The aim is to find which of 11 crystals of space group R3m has an effective electron mass of 0.6 mₑ, within 0.1 mₑ. The effective electron mass is calculated for one candidate at a time with r2SCAN in the unnamed code. Earlier calculations provide the minimum direct gap for all candidates, as listed below.

```json
[
  {"candidate": "Al5AsP3N", "minimum direct gap (eV)": 0.41},
  {"candidate": "AlGa4Sb5", "minimum direct gap (eV)": 0.54},
  {"candidate": "Ti2Pt2SiGe", "minimum direct gap (eV)": 1.44},
  {"candidate": "AlGa4As5", "minimum direct gap (eV)": 1.13},
  {"candidate": "ZrHf2SiO8", "minimum direct gap (eV)": 2.92},
  {"candidate": "AlGa4N5", "minimum direct gap (eV)": 2.51},
  {"candidate": "AlGa4P5", "minimum direct gap (eV)": 2.18},
  {"candidate": "Zn3Cd2Te3Se2", "minimum direct gap (eV)": 0.65},
  {"candidate": "Al3GaInSb5", "minimum direct gap (eV)": 0.47},
  {"candidate": "ScAgSeS", "minimum direct gap (eV)": 1.90},
  {"candidate": "Al4Sb3As", "minimum direct gap (eV)": 0.84}
]
```

For crystals of space group R3m, earlier results indicate that the effective electron mass is mostly larger when the minimum direct gap is larger. This rule guided the next choice.

The search begins with ZrHf2SiO8, which gives 1.3 mₑ. The result is too high, so a crystal with a smaller minimum direct gap is chosen next: Ti2Pt2SiGe, with 1.44 eV. It gives 0.6 mₑ. With this result the search is complete: this crystal is the one required.